# Matching a prescribed density within a set of crystals of two elements

To find which of 13 crystals of two elements reaches a density of 11.2 g/cm³ within 0.4 g/cm³, the candidates are calculated one by one with optB88-vdW in SIESTA 5.4.2.

For all candidates, the known mean atomic mass is given in the following table.

| candidate | mean atomic mass (u) |
|---|---|
| MnSi (CsCl type) | 41.51 |
| WC (R3m) | 97.93 |
| BP (Fmm2) | 20.89 |
| Si3C (Fmm2) | 24.07 |
| NiRu (R-3m) | 79.88 |
| MgTe (wurtzite) | 75.95 |
| MgPb3 (P-6m2) | 161.48 |
| SrZn5 (P6/mmm) | 69.09 |
| RbNa (CsCl type) | 54.23 |
| FeCl2 (Pnn2) | 42.25 |
| IrO2 (rutile) | 74.74 |
| TiO2 (I4_1/amd) | 26.62 |
| SrSe (rock salt) | 83.30 |

For crystals of two elements, earlier results indicate that a higher mean atomic mass usually comes with a higher density. The search uses this as a guide.

1. First, BP is calculated, giving a density of 2.0 g/cm³.
2. Too low a result points to a higher mean atomic mass, and WC, at 97.93 u, is calculated next, yielding 15.2 g/cm³.
3. According to a linear estimate from the last two results, the target lies at a mean atomic mass of about 74.58 u. Among those left, IrO2 is nearest (74.74 u) and gives 11.4 g/cm³.

With this result inside the tolerance, the search among crystals ends after three runs.